We ask at which strain along [111] under uniaxial stress the static permittivity of MgSe (rock salt) reaches 17.11, within 0.07, and answer this with r2SCAN calculations in the unnamed plane-wave code. No settings other than -4.5, -3, -1.5 and 0 % were considered in the runs.

The first run, at -4.5 %, gives 15.70. With the extreme setting already giving too low a value, the search can only proceed in one direction. The next run therefore uses -1.5 %, and the value it gives is 16.51. Fitting a straight line to the last two results gives an estimate of about +0.7 %. The nearest available choice is 0 %, where the calculation returns 17.07. The value falls within the tolerance, and the search stops here, having used three runs.